Searching crystals that contain lanthanum for a target entropy at 298 K

We are looking for a crystal among 12 crystals that contain lanthanum whose entropy at 298 K is 42.0 J/(K·mol of atoms), give or take 0.4 J/(K·mol of atoms). Each candidate is calculated separately with PET-OMAD-S in UPET 0.3.1.

Each candidate comes with a known mean atomic mass, listed below.

```json
[
  {"candidate": "LaCu2Si2", "structure": "Fmmm", "mean atomic mass (u)": 64.43},
  {"candidate": "La4PSe3", "structure": "Pm-3m", "mean atomic mass (u)": 102.94},
  {"candidate": "La2PS", "structure": "P4/mmm", "mean atomic mass (u)": 85.21},
  {"candidate": "CsLaS2", "structure": "R-3m", "mean atomic mass (u)": 83.98},
  {"candidate": "SrLaCu4Si4", "structure": "Cmmm", "mean atomic mass (u)": 59.31},
  {"candidate": "La4SbP3", "structure": "Pm-3m", "mean atomic mass (u)": 96.29},
  {"candidate": "La4P3S", "structure": "Pm-3m", "mean atomic mass (u)": 85.08},
  {"candidate": "La2AsP", "structure": "P4/mmm", "mean atomic mass (u)": 95.93},
  {"candidate": "La2PTe", "structure": "P4/mmm", "mean atomic mass (u)": 109.10},
  {"candidate": "La4P3Se", "structure": "Pm-3m", "mean atomic mass (u)": 90.94},
  {"candidate": "La4PS3", "structure": "Pm-3m", "mean atomic mass (u)": 85.35},
  {"candidate": "La2PSe", "structure": "P4/mmm", "mean atomic mass (u)": 96.94}
]
```

Within crystals that contain lanthanum, earlier results link the two properties. Crystals with a higher mean atomic mass mostly have a higher entropy at 298 K, and we pick the next candidate with this in mind.

1. The search begins with La4SbP3. Its entropy at 298 K is 43.2 J/(K·mol of atoms).
2. To bring the result down, we choose La4P3Se, whose mean atomic mass of 90.94 u is lower. Its result is 38.0 J/(K·mol of atoms).
3. A linear estimate from the last two results points to a mean atomic mass of roughly 95.06 u. The closest candidate left is La2AsP, at 95.93 u, which gives 42.1 J/(K·mol of atoms).

Its value is close enough to 42.0 J/(K·mol of atoms), which makes it the crystal we wanted. The search took three runs.